**Finding the biaxial strain in the (100) plane that gives SnO2 (rutile) a specified band gap**

At which biaxial strain in the (100) plane does the band gap of SnO2 (rutile) come to 0.642 eV, within 0.020 eV? Calculations with PBEsol, carried out in VASP 6.6.1, are used to answer this. Calculations can be carried out only at the following settings: 0, +1, +2 and +3 %.

The search begins at +1 %, where the result is 0.778 eV.

The result lies above the target, and one run alone does not indicate the direction of change. A second run at +2 % gives 0.689 eV.

The direction was correct but the step was insufficient. At +3 %, further along, the result is 0.605 eV.

Neither +2 % nor +3 % gives a result within the tolerance, although the target of 0.642 eV lies between them and they are neighbours among the available settings. The nearer one is +3 %, with 0.605 eV. By linear interpolation, the target would be reached at about +2.6 %.